The strain normal to the plane of Se (Pmma) as a function of biaxial strain in the (001) plane

At what biaxial strain in the (001) plane is the strain normal to the plane of Se (Pmma) equal to -1.566 %, within 0.400 %? We settle this with r2SCAN+D3(BJ) calculations in VASP. Calculations can be done at -3, -1.5, +1.5 and +3 % and at no other settings.

We start at +3 % and get -3.820 %.

We are too low at the moment. Recall that a crystal that is stretched in a plane usually gets thinner across it. Following that, we try -1.5 % next, which gives 1.358 %.

Going by a straight line through the two latest runs, the target sits at about +1.0 %. We run at +1.5 % and obtain -1.484 %.

This is within the tolerance, and no further runs are needed.